Candidates among crystals of three elements for a wanted effective electron mass

Here is how I searched 12 crystals of three elements for an effective electron mass of 0.17 mₑ, within 0.02 mₑ. The runs used PBEsol in FLEUR, one candidate at a time. The table lists the band gap of every candidate. These values come from earlier calculations.

```
candidate,structure,band gap (eV)
AlInAs2,P-4m2,0.63
SrCa2F6,P-3m1,6.99
SrSnO3,R-3,2.82
Rb2ClF,P4/mmm,4.78
Sr3PbSe4,Pm-3m,1.27
MgZnSe2,R3m,1.57
CdSnO3,R-3,1.05
MgBeO2,P3m1,4.50
BaBrF,P4/nmm,4.66
Rb3AgBr4,Pm-3m,1.41
ZnCdSe2,P-4m2,0.73
Li3SbO4,I4/mmm,1.91
```

The choice follows a trend seen for crystals of three elements: where the band gap is larger, the effective electron mass is mostly larger too.

1. MgBeO2 came first, with a result of 0.41 mₑ.
2. That is too high, so I picked a crystal with a smaller band gap: Li3SbO4, at 1.91 eV. It gave 0.60 mₑ.
3. That didn't follow the rule. The result for Li3SbO4 moved away from the target, so more than band gap matters here. I kept going. A candidate with a smaller band gap was needed because the result was too high. AlInAs2, with 0.63 eV, gave 0.05 mₑ.
4. Drawing a straight line through the last two points gives a band gap of roughly 0.91 eV. CdSnO3, at 1.05 eV, is the nearest one left. It gave 0.16 mₑ.

This one fits, so I stopped here.